To find a band gap of 2.20 eV, within 0.20 eV, among 11 crystals that contain magnesium, we calculate the band gap of single candidates in turn, with WC in Quantum ESPRESSO 7.5. The crystal structures used here had been relaxed beforehand with r2SCAN. The following table gives the mean atomic mass of all candidates, known before the search begins.

```
candidate                 mean atomic mass (u)
MgZnFe2F10 (C2)                             28
MgGeO3 (Cmcm)                               29
Mg2ZrHfTi2O10 (Cm)                          36
Ba2MgMoO6 (Fm-3m)                           49
MgCd4Se5 (I-4m2)                            87
MgCdSi2As4 (I-4)                            62
KMgF3 (cubic perovskite)                    24
Mg2Cd2Te3Se (Cm)                            92
Mg2Si2GeO8 (C2/m)                           23
LiMgPdSn (P4_222)                           64
K2CaMgF6 (Fm-3m)                            26
```

A useful guide comes from earlier results for crystals that contain magnesium. Those with a higher mean atomic mass mostly have a smaller band gap, so we pick candidates with this in mind.

Our first candidate, Mg2ZrHfTi2O10, has a band gap of 3.05 eV. The result is above the target. We therefore try Ba2MgMoO6, with a higher mean atomic mass of 49 u, and obtain 2.13 eV. The search is finished, since this crystal comes close enough to 2.20 eV. It took two runs.